### Finding the biaxial strain in the (010) plane that gives Zn2Cd4Te5Se (Pmm2) the wanted minimum direct gap

This part looks for the biaxial strain in the (010) plane that gives Zn2Cd4Te5Se (Pmm2) a minimum direct gap of 0.87 eV, within 0.01 eV. All runs use r2SCAN+D3(BJ) in GPAW 26.7.0. We took structures that had already been relaxed with r2SCAN. The settings we can compute are limited to 0, +0.8, +1.6 and +2.4 %.

The starting point is +0.8 %, with a result of 1.05 eV.

This is above the target, and one point is not enough to show which way to move. A second run at 0 % gives 1.14 eV.

A linear estimate based on the last two runs gives about +2.40 %. The closest available choice is +2.4 %, which yields 0.87 eV.

That falls within the tolerance, which finishes the search after three runs.